The task: find which of 9 point defects in crystals that contain cobalt reaches a change in volume per atom of -0.32 %, within 0.07 %, calculating one candidate at a time with BEEF-vdW in VASP.

For each candidate, the distance to the site's neighbours is known from earlier calculations:

```
candidate  crystal structure                      defect  mean distance to neighbours (Å)
NbAlCo2              Heusler  Fe-doped, cell of 32 atoms                           2.5756
Co5NiS8                F-43m  Au-doped, cell of 56 atoms                           2.3895
CoSi2               fluorite  Cr-doped, cell of 24 atoms                           2.2826
Zr6In2Co               P-62m                    16.7% Mg                           3.1277
V3Co                   Pm-3n  Pt-doped, cell of 32 atoms                           2.6651
MnAlCo2              Heusler  Ir-doped, cell of 32 atoms                           2.5424
CoPtO2                  R-3m                      25% Ag                           2.1401
AlCo               CsCl type  Zn-doped, cell of 32 atoms                           2.4941
AlCo2Si2               P-3m1  Ga-doped, cell of 45 atoms                           2.6119
```

In earlier results for point defects in crystals that contain cobalt, distance to the site's neighbours and change in volume per atom mostly move in opposite directions, a larger distance to the site's neighbours coming with lower values of change in volume per atom. The next candidate is chosen accordingly.

Calculated first, Cr-doped CoSi2 gives 0.23 %.

The value is too high, so Zn-doped AlCo is tried next for its larger distance to the site's neighbours of 2.4941 Å. It gives 0.16 %.

This is more than the target, which points toward a larger distance to the site's neighbours. Pt-doped V3Co, with 2.6651 Å, gives 1.46 %.

Pt-doped V3Co does not follow the rule of thumb: its result is further from the target. Other factors besides the distance to the site's neighbours play a part, and the search continues. With the result too high, Zr6In2Co with 16.7% Mg is chosen for its larger distance to the site's neighbours of 3.1277 Å. It returns -0.29 %.

This crystal is the one looked for, found after four runs.